To find at which strain along [010] under uniaxial stress the band gap of Y4AsClO4 (P2/m) comes to 1.038 eV, within 0.008 eV, we ran calculations with RPBE in Quantum ESPRESSO. The calculations were performed on crystal structures previously relaxed with r2SCAN. Runs are possible at -1, -0.5, 0, +0.5 and +1 % and at no other setting.

At 0 %, the first calculation gives 1.078 eV. The value is above the target. With only one run it is not yet clear which direction lowers it, so the next run is at +1 %, which gives 1.154 eV. The straight line through the last two points crosses the target at about -0.53 %. Running at -0.5 %, the closest available setting, gives 1.035 eV. That result is close enough to 1.038 eV, and the search stops.